This section finds the shear strain between [100] and [010] that gives AlAgSb4O12 (P2/m) a mean nearest-neighbour distance of 2.016 Å. The tolerance is 0.001 Å. PET-OMat-S calculations in UPET 0.3.1 are used. Calculations can be done at 0, +2.25, +4.5 and +6.75 % only.

First run: +4.5 %, giving 2.008 Å.

The result falls short of the target. With one point the direction is unknown, so we try +2.25 %, which gives 2.014 Å.

The last step went the right way but not far enough. The next run is at 0 %. It gives 2.016 Å.

This lies within the tolerance. The search stops here, after three runs.

The table below lists all runs in the order they were made.

| strain (%) | mean nearest-neighbour distance (Å) |
|---|---|
| 4.5 | 2.008 |
| 2.25 | 2.014 |
| 0 | 2.016 |